A wanted volume per atom for CaS (rock salt): finding the right strain along [001] under uniaxial stress

A value of the strain along [001] under uniaxial stress is looked for at which the volume per atom of CaS (rock salt) lies within 0.020 Å³ of 23.086 Å³. The calculations are done in Quantum ESPRESSO 7.5 with PBE. Calculations can be run only at the following settings: -1, 0, +1 and +2 %.

A value of 23.397 Å³ is found in the first run, which is made at +1 %.

The result obtained so far is too high. This can be corrected by using the fact that stretching a crystal usually gives it more volume. On that basis -1 % is chosen, giving 23.081 Å³. The difference from the target, 23.086 Å³, is now within the tolerance, so the search can be ended.